Calculations with PBEsol in the unnamed plane-wave code were used to find which of 10 crystals of four elements has a mean nearest-neighbour distance of 2.8090 Å, within 0.0300 Å. We calculated one candidate at a time.

The candidates and their known mean atomic mass are listed below.

| candidate | mean atomic mass (u) |
|---|---|
| In2Co3Cu3Bi2 (Pmm2) | 101.50 |
| TiNi2Pt2Mo (Cm) | 108.56 |
| GePbTeO2 (I4mm) | 87.89 |
| Mn4Fe3Pd3Pt2 (P2/m) | 91.39 |
| HgSnPb2Te4 (I4/mmm) | 155.51 |
| SrCdSnH2 (P3m1) | 64.15 |
| NaLiTeSe (P3m1) | 59.13 |
| KLaSn2Se6 (P4/mmm) | 88.93 |
| Na2BiSbTe4 (C2/m) | 110.89 |
| ZrTi2NbSi8 (Amm2) | 42.05 |

Earlier results for crystals of four elements show that those with a higher mean atomic mass mostly have a larger mean nearest-neighbour distance. This trend guides the choice of candidates. For the first candidate, ZrTi2NbSi8, the mean nearest-neighbour distance came out as 2.5111 Å. The last result fell short of the target. We therefore moved to a higher mean atomic mass and calculated NaLiTeSe (59.13 u), obtaining 2.8100 Å. It is therefore the crystal that was looked for. The search required two runs.